### Worked example: finding the biaxial strain in the (0001) plane at which Ti3AlC2 (P6_3/mmc) reaches a chosen mean nearest-neighbour distance

We want the biaxial strain in the (0001) plane that brings the mean nearest-neighbour distance of Ti3AlC2 (P6_3/mmc) to 2.2074 Å, with a tolerance of 0.0010 Å. To find it, we run calculations with PBEsol in VASP at several settings. For this exercise, a calculation can be done at -3, -2, -1 and 0 %, but not in between or beyond these values.

As a starting point we take 0 %, which gives 2.2163 Å.

With the result too high, we use a piece of physics: stretching a crystal usually moves its atoms apart. That puts the next setting at -2 %, and the calculation gives 2.1984 Å.

Using a linear estimate through the last two points gives about -1.0 %. The nearest setting is -1 %, and there the value is 2.2073 Å.

That is within the tolerance of the target, so no further runs are needed.

The runs described above are summarised below, from first to last.

<table>
<tr><th>strain (%)</th><th>mean nearest-neighbour distance (Å)</th></tr>
<tr><td>0</td><td>2.2163</td></tr>
<tr><td>-2</td><td>2.1984</td></tr>
<tr><td>-1</td><td>2.2073</td></tr>
</table>